Which of the crystals that contain molybdenum reaches a given minimum direct gap

This section searches 12 crystals that contain molybdenum for a minimum direct gap of 1.36 eV within 0.06 eV. Each candidate is calculated in turn with LDA in GPAW. Before these calculations, the crystal structures are relaxed with r2SCAN+rVV10. For all candidates, the mean atomic mass is known in advance, as the following table shows.

```
candidate,mean atomic mass (u)
MoCl6 (Im-3m),44
MoO3 (Pnma),36
Mo4Te4Se3S (Pm),97
MoTe2 (P-6m2),117
WMoO6 (Pm),47
Mo2Te3S (Cm),101
Mo4Te7Se (Cm),113
MoTe2 (P6_3mc),117
Mo4Te7Se (P3m1),113
Mo2Te2SeS (P3m1),93
W2Mo2Te5Se3 (P3m1),120
Mo4Te4Se3S (Cm),97
```

Earlier results for crystals that contain molybdenum show that those with a higher mean atomic mass mostly have a smaller minimum direct gap. This guides the choice of candidates.

We calculate Mo4Te4Se3S (Cm) first and obtain 0.98 eV.

We continue with Mo2Te2SeS, whose mean atomic mass is lower at 93 u, because the last result is too low. This yields 0.95 eV.

Contrary to the rule of thumb, Mo2Te2SeS takes the result further from the target, which shows that the mean atomic mass is not all that counts. To bring the result up, we take a crystal with a lower mean atomic mass, namely MoCl6 at 44 u. Its result is 1.39 eV.

The result matches the target within the tolerance, which identifies this crystal as the one sought.